Exercise: at which biaxial strain in the (001) plane does the density of ZnAg6Si (Pmm2) reach 8.85 g/cm³, within 0.01 g/cm³? Calculations with PBE in the unnamed code answer this. The search is restricted to 0, +0.75, +1.5 and +2.25 %, since no other settings can be run.

Run 1, at +0.75 %, gives 8.92 g/cm³.

Because stretching a crystal usually lowers its density, a result that is too high calls for +1.5 % next. It gives 8.85 g/cm³.

This matches 8.85 g/cm³ within the tolerance, which ends the search.